Calculations with PBE+D3(BJ) in the unnamed plane-wave code were run to find the biaxial strain in the plane normal to [001] that brought the band gap of ZrS2 (CdI2 type) to 0.69 eV within 0.01 eV. Only the settings -3, -2.5, -2, -1.5, -0.5, 0, +0.5, +1, +1.5, +2, +2.5 and +3 % were available for runs.

Run one was done at 0 % and gave 0.66 eV. Too low. A further run at +1 % was made to establish the direction and returned 0.72 eV. The last two runs, joined by a straight line, indicated about +0.50 %. At +0.5 %, the closest available, the result was 0.69 eV. That value lay within the tolerance, and the search was closed.